# Determination of the pressure that yields a prescribed Fermi velocity in Sn (bcc)

The aim is a Fermi velocity of 16.399 ×10⁵ m/s for Sn (bcc), with a tolerance of 0.040 ×10⁵ m/s. The required pressure is located by a series of mBEEF calculations in VASP. The settings considered here are restricted to 0, 1.5, 3 and 4.5 GPa.

At 0 GPa, a value of 15.861 ×10⁵ m/s is obtained. The first calculation used the setting at one end of the range and gave a value below the target. The search was accordingly restricted to the remaining side, where 1.5 GPa yielded 16.176 ×10⁵ m/s. A straight line through the last two runs reaches the target at about 2.6 GPa. The nearest available setting, 3 GPa, gives 16.395 ×10⁵ m/s. This lies within the tolerance, and the search was concluded after three runs.